Search over biaxial strain in the (001) plane for a target volume per atom in Al2Ga3InN6 (Cm)

We search for the biaxial strain in the (001) plane at which the volume per atom of Al2Ga3InN6 (Cm) reaches 11.800 Å³ within 0.010 Å³, computing each run with PET-MAD-S 1.6 in UPET. Runs are possible only at -0.5, 0, +0.5 and +1 %, and the search therefore stays within this set.

We begin with a run at +1 %. It gives 11.839 Å³.

So far the value is too high. We know that stretching a crystal usually gives it more volume. The next run therefore uses 0 % and returns 11.695 Å³.

A straight line through the two latest runs points to about +0.73 %. The closest available setting, +0.5 %, returns 11.767 Å³.

Between the adjacent settings +0.5 % and +1 % the result passes the target of 11.800 Å³, but neither value is close enough. The best available is +0.5 %, which gives 11.767 Å³. A linear estimate puts the target at about +0.73 %.